The question is at which biaxial strain in the (111) plane the Fermi velocity of CdTe (rock salt) reaches 5.075 ×10⁵ m/s, within 0.010 ×10⁵ m/s, and r2SCAN calculations in GPAW are used to find it. Only -1.5, -0.75, 0, +0.75 and +1.5 % are available as settings for the runs.

The search begins at 0 %, which gives 5.156 ×10⁵ m/s.

That is higher than wanted. To find out in which direction to move, a second run was done at +1.5 %, with the result 5.036 ×10⁵ m/s.

Drawing a straight line through the two most recent points puts the target near +1.01 %, so the next run is at +0.75 %, the closest setting available, and it yields 5.081 ×10⁵ m/s.

That meets the target within the tolerance, so we can stop here.